# Searching crystals of three elements for a given elastic constant C44

Here the aim is to find, among 10 crystals of three elements, one with an elastic constant C44 of 74.42 GPa, within 2.00 GPa. The calculations use PET-OMat-S in UPET 0.3.1 and cover one candidate at a time. The following table collects known values. It lists the volume per atom of each candidate, as found in earlier calculations.

```
candidate                  volume per atom (Å³)
TiTaAl10 (P312)                            16.3
GePb4C3 (P-4m2)                            22.4
CoSnO3 (R3c)                               11.7
Al2Cu5Ag (R-3m)                            13.2
TiCo2Hg (Heusler)                          14.0
Ba3SrSi8 (R32)                             25.3
MgGeN2 (P-6m2)                             11.4
Cr3Mo3Sn2 (R32)                            15.3
BaPbO3 (cubic perovskite)                  16.5
Al2NiCu (P4mm)                             13.0
```

Among crystals of three elements, the volume per atom and the elastic constant C44 mostly move in opposite directions. So a larger volume per atom points to a lower elastic constant C44. This guides the next choice.

First, TiCo2Hg is calculated. The result is 58.10 GPa. The result is too low. The next candidate is CoSnO3, with a smaller volume per atom of 11.7 Å³. It gives 74.42 GPa. This crystal fits. Two runs were made in all.